We search 8 crystals of space group P6_3/mmc for one with a band gap of 6.4 eV, give or take 0.1 eV, running GLLB-SC in GPAW for one candidate at a time. We take structures that were relaxed beforehand with rVV10, not with the method of these calculations.

For guidance we list the known mean atomic mass of each candidate:

| candidate | mean atomic mass (u) |
|---|---|
| WSe2 | 113.9 |
| MoSe2 | 84.6 |
| BN | 12.4 |
| WTe2 | 146.3 |
| MoS2 | 53.4 |
| GaN | 41.9 |
| WS2 | 82.7 |
| MoTe2 | 117.0 |

Within crystals of space group P6_3/mmc, earlier results show that a higher mean atomic mass mostly means a smaller band gap. The search relies on this rule for these crystals only.

Starting candidate MoSe2. Result: 1.3 eV. The result lies below the target. Next is BN, whose mean atomic mass is lower (12.4 u), and it yields 6.5 eV. The result meets the target of 6.4 eV, so this crystal is the answer.